Thickness of a film with (010) faces needed to reach a target net spin moment per atom for FeCoNi (Imm2)

At which thickness of a film with (010) faces does the net spin moment per atom of FeCoNi (Imm2) reach 1.60 μB, within 0.01 μB? Calculations with LDA in SIESTA 5.4.2 answer this. At settings other than 3.5, 5.2, 7 and 8.7 Å, no runs can be done.

With 5.2 Å as the starting point, the value is 1.68 μB. Since the value is too high and a single run cannot tell the direction, 7 Å is tried next, giving 1.61 μB. This falls within the tolerance, so the search for 1.60 μB ends with two runs.